Calculations with SevenNet-l3i5 in SevenNet 0.13.0 are performed on one candidate at a time to find which of 10 crystals of space group R-3 has an elastic constant C13 of 81.1 GPa, within 2.0 GPa.

Earlier calculations provide the mean nearest-neighbour distance for each candidate, as summarized below.

| candidate | mean nearest-neighbour distance (Å) |
|---|---|
| CdPtCl6 | 2.40 |
| Li2TaNbO6 | 2.01 |
| Na2TaSbO6 | 2.07 |
| TaNbAg2O6 | 2.10 |
| Li2TaNbS6 | 2.46 |
| Li2TaNbSe6 | 2.60 |
| La2HfPbO6 | 2.20 |
| Mg6WTeO12 | 1.97 |
| La2ZrPbO6 | 2.22 |
| Li2NbSbO6 | 2.01 |

For crystals of space group R-3, it is known from earlier results that the elastic constant C13 is mostly lower where the mean nearest-neighbour distance is larger. This relation served as a guide in the search. For Li2TaNbSe6, the first crystal calculated, the elastic constant C13 comes out as 41.7 GPa. The result lies below the target. Accordingly, Li2TaNbS6, whose mean nearest-neighbour distance of 2.46 Å is smaller, is calculated next and gives 44.2 GPa. To raise the result, a crystal with a smaller mean nearest-neighbour distance is selected: La2ZrPbO6 (2.22 Å). Its calculation yields 41.8 GPa. The rule of thumb is not borne out by La2ZrPbO6, whose result lies further from the target. Factors other than the mean nearest-neighbour distance are evidently involved, and further candidates are calculated. To raise the result, a crystal with a smaller mean nearest-neighbour distance is selected: Mg6WTeO12 (1.97 Å). Its calculation yields 81.0 GPa. This crystal is therefore the one that was sought, and the search was concluded after four runs.